# Density of MgAg (CsCl type) as a function of pressure

Which pressure gives MgAg (CsCl type) a density of 6.997 g/cm³ within 0.040 g/cm³? Calculations with PBEsol in GPAW answer this. The accessible settings are limited to 0, 4, 8 and 12 GPa.

Starting from 0 GPa gives 6.208 g/cm³. The current value is too low. It is known that pressure raises the density. Accordingly, 4 GPa comes next and yields 6.516 g/cm³. A linear estimate from the last two points gives about 10.2 GPa. The closest setting available, 12 GPa, gives 7.017 g/cm³. This is within the tolerance, so the search ends after three runs.

The table gives every run in the order of execution.

```
pressure (GPa)  density (g/cm³)
0                         6.208
4                         6.516
12                        7.017
```